Target: a mean nearest-neighbour distance of 2.3047 Å for Ba2ZrPbO6 (Fm-3m), tolerance 0.0020 Å. Variable: biaxial strain in the (111) plane. Calculations: PBE in CP2K. Runs are available only at the following settings: -2, -1, 0, +1 and +2 %.

At 0 %, the first result is 2.3011 Å. The current value is too low. Since stretching a crystal usually moves its atoms apart, the next run uses +1 %. It gives 2.3059 Å. This meets the target. Final setting: +1 %. Final value: 2.3059 Å. Runs used: two runs.